# Biaxial strain in the (0001) plane at which MgCO3 (R-3c) attains the wanted band gap

For MgCO3 (R-3c), the biaxial strain in the (0001) plane giving a band gap of 4.960 eV within 0.006 eV is located with PBEsol calculations in VASP. Runs are restricted to -1.5, -0.75, 0, +0.75 and +1.5 %, and no other settings can be used.

At +1.5 %, a value of 5.013 eV is obtained. A result above the target was obtained at the very first setting, which lay at one end of the range. Only one direction was therefore left open, and 0 % was run next, giving 4.963 eV. The target of 4.960 eV is thus met within the tolerance, and the search is concluded after two runs.